At what share of As replaced by P does the volume per atom of ZrAs2 (Pnma) come to 19.3 Å³, within 0.1 Å³? Calculations with PET-OMat-S in UPET answer this. The computed data cover only the settings 0, 37.5, 50, 87.5 and 100 %.

At 50 % the result is 18.1 Å³. As the value is too low and the trend unknown, a second run at 87.5 % yields 17.2 Å³. A linear estimate places the target at about 0 %. The run at the nearest setting, 0 %, yields 19.3 Å³. This is within the tolerance of the target, and the search ends.

The table below gives every run in sequence.

| share replaced (%) | volume per atom (Å³) |
|---|---|
| 50 | 18.1 |
| 87.5 | 17.2 |
| 0 | 19.3 |